We look for the biaxial strain in the (001) plane that gives Al2GaInN4 (Cm) a density of 5.14 g/cm³, to within 0.01 g/cm³, using PET-OMAD-S+D3(BJ) in UPET 0.3.1. The setup allows runs at -1.6, -0.8, 0, +0.8 and +1.6 % and at no other settings.

Starting point −1.6 %. Result: 5.34 g/cm³. The value so far is too high. Since stretching a crystal usually lowers its density, the next run moves to −0.8 %, which gives 5.29 g/cm³. Drawing a straight line through the last two points puts the target near +1.60 %. At +1.6 %, the nearest option, we obtain 5.14 g/cm³. The value is close enough to 5.14 g/cm³, so the search closes after three runs.